Calculations with SevenNet-l3i5 in SevenNet 0.13.0, performed for one candidate at a time, were used to find which of 12 crystals of four elements has a Debye temperature of 215.38 K, within 20.00 K. For every candidate, the mean atomic mass is available beforehand, as listed below.

| candidate | mean atomic mass (u) |
|---|---|
| ZnHgTeSe (R3m) | 118 |
| SrEuTi2O6 (Fm-3m) | 43 |
| Nb3AlPtW3 (R3) | 132 |
| Mg3ZnSi2O8 (Pmc2_1) | 23 |
| Y2Sc2AlN5 (R3m) | 36 |
| Mn3FeCo4P4 (Pm) | 48 |
| RbKNb2O6 (P4/mmm) | 41 |
| Zr2HfTiN2 (Pm) | 73 |
| VNi2Pd3Si3 (Amm2) | 64 |
| Ba2MnHgO4 (P4/mmm) | 74 |
| Sr2HfSnO6 (P4/m) | 57 |
| YTaPb2S6 (C2/m) | 88 |

Guided by earlier results for crystals of four elements, candidates were chosen on the basis that a higher mean atomic mass mostly goes with a lower Debye temperature among them.

Starting with VNi2Pd3Si3, we obtain a Debye temperature of 323.78 K. With the value above the target, we turned to YTaPb2S6, whose mean atomic mass is higher at 88 u, giving 209.48 K. This crystal is therefore the one sought, and the search ended after two runs.